Searching crystals of two elements for a given effective electron mass

Among 9 crystals of two elements, the goal is an effective electron mass of 0.21 mₑ, within 0.03 mₑ. Candidates are calculated individually with PBEsol using GPAW 26.7.0.

Here is the minimum direct gap for each candidate, taken from earlier calculations:

\begin{tabular}{lrr}
\hline
candidate & structure & minimum direct gap (eV) \\
\hline
Ga2Se3 & Cc & 1.039 \\
SnO2 & P2\_1/c & 0.467 \\
AlAs & zinc blende & 1.882 \\
Si7Ge3 & R3m & 0.922 \\
In2S3 & Cc & 1.529 \\
HfO2 & rutile & 3.831 \\
Sc2O3 & R-3c & 4.278 \\
GeF2 & P2\_12\_12\_1 & 4.219 \\
SrF2 & fluorite & 6.971 \\
\hline
\end{tabular}

Among crystals of two elements, the earlier results show a trend: a larger minimum direct gap mostly comes with a larger effective electron mass. This tells us where to look. The first candidate, AlAs, gives 0.31 mₑ. The value is above the target. A crystal with a smaller minimum direct gap is needed, so I took In2S3 (minimum direct gap of 1.529 eV), and it gives 0.19 mₑ. That is within tolerance, so this crystal is the answer to the search.